## Locating the shear strain between [001] and [010] at which Si5GeN8 (Cc) attains a target band gap

At which shear strain between [001] and [010] does the band gap of Si5GeN8 (Cc) come to 4.160 eV, within 0.005 eV? This question is addressed by AM05 calculations performed with VASP. Prior to these calculations, all structures were relaxed using PBEsol. No settings other than 0, +2.25, +4.5 and +6.75 % were included in the calculations.

Starting at +4.5 %, we obtain 4.112 eV. As the result lies below the target and the direction of change is not yet known, a second calculation is carried out at +2.25 %. It gives 4.148 eV. The direction of the last step was correct but its size too small. Continuing to 0 % gives 4.160 eV. The result agrees with 4.160 eV to within the tolerance, so the search ends here, after three runs in total.